The aim is to find which of 9 crystals of space group R-3m has a refractive index of 1.839, within 0.030. The refractive index is calculated for one candidate at a time with PBEsol in VASP. Earlier calculations give the following values of band gap for the candidates.

| candidate | band gap (eV) |
|---|---|
| Si5SnN8 | 2.41 |
| K2CaC2O6 | 4.40 |
| Mg3ZnO4 | 3.26 |
| Mg6ZnO7 | 3.47 |
| BaSrF4 | 6.69 |
| NaYbTe2 | 1.06 |
| B6O | 1.82 |
| Y4HfTi3O14 | 2.96 |
| Al4InN5 | 2.85 |

Earlier results for crystals of space group R-3m show that those with a larger band gap mostly have a lower refractive index. This was used to guide the choice of the next candidate.

We start with Mg3ZnO4, which gives a refractive index of 1.891. Since the value is too high, the next candidate is Mg6ZnO7, with a larger band gap of 3.47 eV. Its result is 1.843. This crystal meets the target within the tolerance, which ended the search after two runs.